Out of 10 crystals that contain palladium, the goal is one with a density of 7.425 g/cm³, within 0.200 g/cm³. Candidates are calculated one after another with PET-MAD-S 1.6 in UPET 0.3.1.

The mean atomic mass is already known for every candidate, as listed below.

```
candidate     structure  mean atomic mass (u)
GaPd3Pb2           R-3m                 133.9
BaCaPd2Si2         Pmm2                  74.4
NiCuPd2Sn4         C2/m                 101.2
Ti3PdSi4             Pm                  45.3
Pd2Te2SeS            Pm                  96.5
SrPd2P2          I4/mmm                  72.5
Ni2Cu3Pd4Sn3       P3m1                  90.8
Pd4Se           P-42_1c                 100.9
Li2Pd            P6/mmm                  40.1
MgAuPd2        P4_2/mmc                 108.5
```

What helps in picking candidates is that, for crystals that contain palladium, earlier results mostly pair a higher mean atomic mass with a higher density.

1. First up is Li2Pd, with a density of 4.880 g/cm³.
2. To bring the value up, the next candidate needs a higher mean atomic mass. That is BaCaPd2Si2, with 74.4 u, which gives 5.203 g/cm³.
3. That is too low, so the next candidate should have a higher mean atomic mass: Pd2Te2SeS, with 96.5 u. It gives 7.300 g/cm³.

So this crystal is the one, found after three runs.